How I picked one of the crystals that contain aluminium for its maximum atomic spin moment

Which of 10 crystals that contain aluminium has a maximum atomic spin moment of 1.29 μB, within 0.20 μB? I worked through them one at a time with PBE+U calculations in VASP. For each candidate, the volume per atom is known from earlier calculations and is shown below.

\begin{tabular}{lrr}
\hline
candidate & structure & volume per atom (Å³) \\
\hline
Sr2AlNiO5 & Ima2 & 13.4 \\
GdAl3C3 & P6\_3/mmc & 12.9 \\
EuAl8Fe4 & I4/mmm & 15.0 \\
KCrAlO4 & Imm2 & 17.0 \\
YAl4Ni3O12 & Im-3 & 9.2 \\
GdAlPd2 & Pnma & 19.0 \\
Al2Fe2Co2O9 & Pbam & 11.9 \\
MnAlFeO4 & Pnma & 11.2 \\
Mg2AlNiO5 & Ima2 & 10.1 \\
GdAl3BC2 & P6\_3mc & 13.5 \\
\hline
\end{tabular}

Earlier results for crystals that contain aluminium suggest that the maximum atomic spin moment is mostly larger when the volume per atom is larger. That guided my choice. I began with KCrAlO4. Its maximum atomic spin moment comes out at 1.99 μB. Since the value is too high, the next choice is EuAl8Fe4, whose volume per atom is smaller at 15.0 Å³. The result is 6.68 μB. That result for EuAl8Fe4 goes against the trend, so the volume per atom alone doesn't decide it. I continued from this point. Since the value is too high, the next choice is YAl4Ni3O12, whose volume per atom is smaller at 9.2 Å³. The result is 1.22 μB. So this is the crystal I was looking for.